## Matching a set elastic constant C44: survey of crystals that contain fluorine

We require a crystal, from 14 crystals that contain fluorine, whose elastic constant C44 is 36.94 GPa (tolerance 1.00 GPa). Each candidate is calculated in turn with SevenNet at the SevenNet-l3i5+D3(BJ) level.

Earlier calculations give the following values of mean nearest-neighbour distance for the candidates.

```
candidate  structure  mean nearest-neighbour distance (Å)
HgF           I4/mmm                                 2.19
LiCd5O3F5        R3m                                 2.15
CsRbF2        P4/mmm                                 3.07
Cd3Br4F2      I4/mmm                                 2.44
Ba2SnPbF8       P4mm                                 2.37
BaHgAsF       P4/nmm                                 2.75
YScF6          P-3m1                                 2.17
Na5Cl4F       I4/mmm                                 2.56
GdScF6         P-3m1                                 2.18
Sr2NF           R-3m                                 2.61
KYI2F2           R3m                                 2.63
Li2SbOF5        P3_1                                 1.93
YAgF4           R-3m                                 2.29
LaScF6         P-3m1                                 2.22
```

For crystals that contain fluorine, previous results indicate that the elastic constant C44 is mostly lower where the mean nearest-neighbour distance is larger. The choice of the next candidate follows this trend.

Starting with GdScF6, the elastic constant C44 comes out at 26.94 GPa.

Next comes Li2SbOF5, chosen for its smaller mean nearest-neighbour distance of 1.93 Å because the last result was too low, and it yields 37.23 GPa.

This crystal meets the requirement, and no further candidates need checking.